Finding the right biaxial strain in the (0001) plane for the band gap of Li2Zn2AsP (R3m)

For Li2Zn2AsP (R3m), we want a band gap of 0.73 eV (within 0.02 eV) and ask which biaxial strain in the (0001) plane gives it. Calculations with PBE in GPAW were used to find out. The calculations could be done at 0, +1.2, +2.4 and +3.6 % only.

We started at 0 % and got 0.92 eV. The value from the first run, at the extreme setting, was too high. With only one direction left to go, we moved on to +2.4 %. This run gave 0.73 eV. We stopped here, since this result is within the tolerance. In total the search took two runs.